# Among films that contain indium, one crystal with the wanted ionisation energy

Which of 12 films that contain indium has an ionisation energy of 4.63 eV, within 0.04 eV? The ionisation energy is calculated with revPBE in GPAW, one candidate at a time. Structural relaxation had been carried out earlier with PBE, not with the method of these calculations. From earlier calculations, the candidates have the following values of band gap.

```
candidate        crystal structure    film  band gap (eV)
CuInS2(110)                  I-42d   7.9 Å            0.7
AlInAsP(11-20)                 R3m  10.3 Å            1.0
AlIn2As3(11-20)               P3m1   8.5 Å            1.1
AlInSbP(11-20)                 R3m   6.4 Å            0.2
InP(10-10)                wurtzite  14.6 Å            0.9
AlGaInP3(11-20)               P3m1   8.0 Å            1.5
GaInAsN(11-20)                P3m1   5.6 Å            0.3
GaInAsP(11-20)                 R3m   8.3 Å            1.3
GaInP2(11-20)                 P3m1   4.0 Å            2.0
GaInSbAs(11-20)                R3m   8.8 Å            0.8
InAgS2(110)                  I-42d   8.4 Å            1.2
AlIn3P4(010)                    Cm   6.2 Å            0.8
```

Earlier results for films that contain indium show that those with a larger band gap mostly have a higher ionisation energy. This guides the choice of candidates.

First, AlGaInP3(11-20) is calculated, giving 5.42 eV. The value lies above the target. The next candidate has a smaller band gap: GaInAsN(11-20), at 0.3 eV, which gives 4.63 eV. This matches the target of 4.63 eV within the tolerance, so the search is complete.